Adjusting the pressure to set the Fermi velocity of Ag (fcc)

In this section, the pressure was sought at which the Fermi velocity of Ag (fcc) reached 14.33 ×10⁵ m/s to within 0.02 ×10⁵ m/s. The runs were made with PBEsol in Quantum ESPRESSO 7.5. Only the settings 0, 3, 6 and 9 GPa were open to calculation.

Starting at 0 GPa, the calculation gave 14.12 ×10⁵ m/s.

The opening run sat at the limit of the available settings and fell short of the target. With every remaining setting lying on one side, 6 GPa followed and gave 14.33 ×10⁵ m/s. This result met the target of 14.33 ×10⁵ m/s within the tolerance, which ended the search after two runs.